### Which of the crystals of space group I-4m2 reaches a wanted longitudinal speed of sound

Using PET-OMAD-S in UPET, I calculate the longitudinal speed of sound of 11 crystals of space group I-4m2 one at a time until one gives 4.812 km/s within 0.200 km/s. Each candidate's mean atomic mass is known beforehand and appears below.

```
candidate   mean atomic mass (u)
Mg2ZnTe3                      83
ZrHfSi2O8                     38
HfPtRuSi2                    106
Al3As2N                       41
Al2InSbN2                     53
Ga5AsP4                       55
Ga3SbP2                       65
CdHg2S3                      102
AlGa4P5                       46
AlIn2SbAs2                    88
ScAl2N3                       23
```

I chose candidates with this in mind: among crystals of space group I-4m2, earlier results show that the longitudinal speed of sound is mostly lower where the mean atomic mass is higher.

For ZrHfSi2O8, the first candidate, I get 7.824 km/s. Too high, so next comes AlIn2SbAs2 with a higher mean atomic mass of 88 u, giving 3.988 km/s. From a straight line through the last two points, the target should lie at a mean atomic mass of about 77 u. Among the remaining crystals, Mg2ZnTe3 at 83 u is closest. It gives 3.629 km/s. Contrary to the rule of thumb, Mg2ZnTe3 took the value further from the target. The mean atomic mass clearly does not decide everything, and I go on. To bring the value up, I pick Ga3SbP2, with a lower mean atomic mass (65 u), and get 4.858 km/s. With this result, the search is complete. This is the crystal I was after.